# Identifying a crystal with the required Young's modulus from among crystals of space group Immm

This memo sets out a search among 10 crystals of space group Immm for a Young's modulus of 57 GPa within 10 GPa, calculating one candidate at a time with PET-OMat-S in UPET.

For each candidate, the mean nearest-neighbour distance from previous calculations is tabulated below.

```
candidate  mean nearest-neighbour distance (Å)
Pb5SeS4                                 3.0008
Ti5CN4                                  2.1259
Fe2Ni3                                  2.4886
Sc2MnS3                                 2.5791
Fe2CoPt                                 2.4766
InSb                                    3.0463
HfTi2CN2                                2.1773
Zn2Cu3                                  2.5848
HfV2C3                                  2.1217
AgW3                                    2.6978
```

The selection draws on earlier results for crystals of space group Immm, in which a larger mean nearest-neighbour distance has mostly been accompanied by a lower Young's modulus. The first candidate is HfV2C3, with a Young's modulus of 387 GPa. Being too high, this points towards a larger mean nearest-neighbour distance. The candidate Pb5SeS4, with a mean nearest-neighbour distance of 3.0008 Å, gives 64 GPa. This crystal meets the requirement, and no further candidates need checking.